# A search of films that contain oxygen for a given electron affinity

Target: an electron affinity of 2.7 eV, within 0.1 eV, among 11 films that contain oxygen. Method: BLYP in SIESTA 5.4.2, one candidate per run. Before these calculations, the crystal structures had been relaxed with PBE.

Before the search starts, the band gap of the candidates is already available from earlier calculations. The values are collected here.

<table>
<tr><th>candidate</th><th>crystal structure</th><th>film</th><th>band gap (eV)</th></tr>
<tr><td>Li2ZrO3(010)</td><td>C2/c</td><td>9.1 Å</td><td>3.020</td></tr>
<tr><td>TiGeO4(010)</td><td>Cmmm</td><td>9.8 Å</td><td>0.653</td></tr>
<tr><td>AlGa2InO6(100)</td><td>–</td><td>12 Å, In at the surface</td><td>2.316</td></tr>
<tr><td>SiO2(110)</td><td>C222_1</td><td>4.4 Å</td><td>5.633</td></tr>
<tr><td>LaAsO3(001)</td><td>P2_1/m</td><td>18.2 Å</td><td>2.710</td></tr>
<tr><td>ScAlGa2O6(100)</td><td>–</td><td>12 Å, Sc at the surface</td><td>3.364</td></tr>
<tr><td>YTaO4(010)</td><td>C2/c</td><td>5.5 Å</td><td>4.002</td></tr>
<tr><td>AlGaO3(100)</td><td>–</td><td>12 Å, Al at the surface</td><td>2.997</td></tr>
<tr><td>Al2O3(001)</td><td>C2/m</td><td>5.5 Å</td><td>3.046</td></tr>
<tr><td>YAlO3(11-20)</td><td>R-3c</td><td>5.3 Å</td><td>4.101</td></tr>
<tr><td>MgAlGaO4(11-20)</td><td>R3m</td><td>6.3 Å</td><td>2.505</td></tr>
</table>

Among films that contain oxygen, a larger band gap has mostly gone together with a smaller electron affinity in earlier results. The search uses this as a guide.

We start with TiGeO4(010). Its electron affinity comes out as 6.5 eV. The result lies above the target, which points to a larger band gap. The next candidate is YAlO3(11-20), with 4.101 eV, and it gives 1.8 eV. Joining the last two results by a straight line gives a band gap of roughly 3.441 eV for the target. The nearest candidate left is ScAlGa2O6(100) (3.364 eV), and it gives 2.9 eV. The value is too high. We move to a larger band gap and take YTaO4(010) (4.002 eV), which gives 2.7 eV. The result matches the target of 2.7 eV within the tolerance, and this crystal is the one sought. The search ends after four runs.